Target: a Young's modulus of 81 GPa, within 2 GPa, among 12 crystals that contain tellurium. Each candidate is calculated in turn with Stillinger-Weber in LAMMPS.

For each candidate, the volume per atom is already known from earlier calculations:

```
candidate           volume per atom (Å³)
Zn4TeSeS2 (P-4m2)                   23.0
Zn8Te5Se2S (Pm)                     25.9
Zn5Te3S2 (R3m)                      25.0
Hg6Te5S (P-4m2)                     32.1
Zn6Te2Se3S (P3m1)                   24.3
Hg5TeS4 (I-4m2)                     26.6
Cd4Hg4Te7Se (P3m1)                  33.0
Zn6Te5Se (P-4m2)                    27.4
Cd4HgTe3Se2 (R3m)                   31.4
ZnCd2HgTe4 (P-4m2)                  32.4
Zn5HgTe3Se3 (P3m1)                  26.2
Cd4TeSe2S (Pm)                      28.4
```

Among crystals that contain tellurium, a larger volume per atom has mostly gone with a lower Young's modulus in earlier results, and the search uses this as a guide.

Run 1: Zn6Te5Se, with 61 GPa.

With the result too low, the search moves to Zn6Te2Se3S, whose volume per atom is 24.3 Å³, a smaller value. It yields 91 GPa.

A straight line through the last two results puts the target at a volume per atom of about 25.3 Å³. Of the remaining candidates, Zn5Te3S2 comes nearest (25.0 Å³), and it gives 91 GPa.

With the result too high, the search moves to Hg5TeS4, whose volume per atom is 26.6 Å³, a larger value. It yields 54 GPa.

Linear estimate from the last two results: a volume per atom of about 25.4 Å³. The closest candidate left is Zn8Te5Se2S, at 25.9 Å³, which yields 81 GPa.

That matches the target of 81 GPa, and the search ends after five runs.